This page records a search among 14 crystals of space group I-4 for a formation energy of −2.6050 eV/atom, with a tolerance of 0.1000 eV/atom. Each candidate is calculated in turn with PBEsol in VASP 6.6.1.

The mean nearest-neighbour distance of each candidate is already known from earlier calculations and is listed below.

```json
[
  {"candidate": "MgGa2GeN4", "mean nearest-neighbour distance (Å)": 1.919},
  {"candidate": "CdCu2GeTe4", "mean nearest-neighbour distance (Å)": 2.584},
  {"candidate": "SiGeS4", "mean nearest-neighbour distance (Å)": 2.151},
  {"candidate": "BiAsO4", "mean nearest-neighbour distance (Å)": 1.798},
  {"candidate": "BeTe4S", "mean nearest-neighbour distance (Å)": 2.468},
  {"candidate": "Zr5HfN8", "mean nearest-neighbour distance (Å)": 2.053},
  {"candidate": "Al4AsP3O16", "mean nearest-neighbour distance (Å)": 1.602},
  {"candidate": "GaTlCu2S4", "mean nearest-neighbour distance (Å)": 2.312},
  {"candidate": "AlIn2BN4", "mean nearest-neighbour distance (Å)": 1.783},
  {"candidate": "Ga2CuAgSe4", "mean nearest-neighbour distance (Å)": 2.431},
  {"candidate": "AlPO4", "mean nearest-neighbour distance (Å)": 1.568},
  {"candidate": "CuAgHgSiS4", "mean nearest-neighbour distance (Å)": 2.260},
  {"candidate": "Mg2SiSnAs4", "mean nearest-neighbour distance (Å)": 2.457},
  {"candidate": "ScPO4", "mean nearest-neighbour distance (Å)": 1.606}
]
```

In earlier work on crystals of space group I-4, the formation energy has generally been higher where the mean nearest-neighbour distance is larger, so we pick candidates with that in mind.

1. The first candidate is CdCu2GeTe4, and its formation energy comes out as −0.1226 eV/atom.
2. This is above the target, so we move to a crystal with a smaller mean nearest-neighbour distance, namely AlIn2BN4 (1.783 Å), which gives −0.5525 eV/atom.
3. The result is too high. Choosing a smaller mean nearest-neighbour distance, we take AlPO4, whose mean nearest-neighbour distance is 1.568 Å, and get −2.7296 eV/atom.
4. The last two results, taken on a straight line, reach the target at a mean nearest-neighbour distance of approximately 1.580 Å. The candidate closest to this value is Al4AsP3O16 (1.602 Å), for which the result is −2.5502 eV/atom.

This is the crystal we were looking for, so the search ends here.